**Density of crystals of four elements: selection of a candidate**

This section searches 13 crystals of four elements for a density of 4.60 g/cm³, with a tolerance of 0.10 g/cm³. The density of each candidate is computed in turn with UPET 0.3.1 at the PET-OMAD-S level.

The following table gives the known mean atomic mass of every candidate.

```
candidate	structure	mean atomic mass (u)
Mg2CdBiCl3	P4/mmm	68.0
Ge5Te2Se2S	Cm	80.8
Ga2In2Sb3P	P3m1	95.7
TiNbSiGe	Pmmm	60.4
GaB3P2N2	Cm	24.0
Cs3Rb2I3Br2	I4/mmm	111.0
MgZnCdS3	P3m1	49.7
ZnCd2Hg2S5	Cm	85.2
Ta2Al12WMo	Pmmm	60.3
Na3Lu2YS6	C2/m	58.3
HfTi2SiS8	Pmma	46.6
Si4Ge2SnC3	Cm	41.2
ScTaNb2Re2	Imm2	130.7
```

Earlier results for crystals of four elements show that those with a higher mean atomic mass mostly have a higher density. This was used to guide the choice. For the first candidate, ScTaNb2Re2, the result is 12.34 g/cm³. Because the result is too high, GaB3P2N2 is calculated next, as its mean atomic mass of 24.0 u is lower. It gives 3.63 g/cm³. From the last two results, a linear estimate gives roughly 35.9 u for the mean atomic mass. The candidate left that comes nearest is Si4Ge2SnC3 (41.2 u). It gives 4.54 g/cm³. Since the result agrees with 4.60 g/cm³, this crystal is the one that was looked for.